Among 10 crystals of space group Cmmm, we look for a formation energy of -1.8969 eV/atom, give or take 0.0900 eV/atom. The candidates are calculated one after another using r2SCAN in VASP 6.6.1. Earlier work has given us the mean nearest-neighbour distance for all candidates, shown in the following table.

```
candidate   mean nearest-neighbour distance (Å)
Ta2SiGe                                    2.58
MgSb2O6                                    1.95
Al3Ni5                                     2.43
Sr3HfPb2O9                                 2.22
Zn6Te5Se                                   2.74
Ga7InN8                                    2.08
Ga4TeSeO4                                  2.23
Co3IrSi8                                   2.31
TiMo                                       2.66
La4NiO8                                    2.09
```

For crystals of space group Cmmm, earlier results suggest a simple guide: a larger mean nearest-neighbour distance usually comes with a higher formation energy. For Zn6Te5Se, the first candidate, we obtain -0.2635 eV/atom. That is too high, so the next candidate should have a smaller mean nearest-neighbour distance: Co3IrSi8, with 2.31 Å. It gives -0.4317 eV/atom. Too high. We move to MgSb2O6, whose mean nearest-neighbour distance is smaller at 1.95 Å, and get -1.9546 eV/atom. That lies close enough to -1.8969 eV/atom, so this is the crystal the search was meant to find.